We seek the biaxial strain in the (111) plane at which MnNi6Pt (Fm-3m) has a volume per atom of 11.482 Å³, within 0.020 Å³. The calculations use SevenNet-0 in SevenNet 0.13.0. The search is limited to the settings -1.2, 0, +1.2 and +2.4 %.

At 0 %, the first run yields 11.645 Å³.

The value so far is too high. We know that stretching a crystal usually gives it more volume. The next setting is therefore −1.2 %. It gives 11.494 Å³. The target of 11.482 Å³ is met within the tolerance. The search stops here.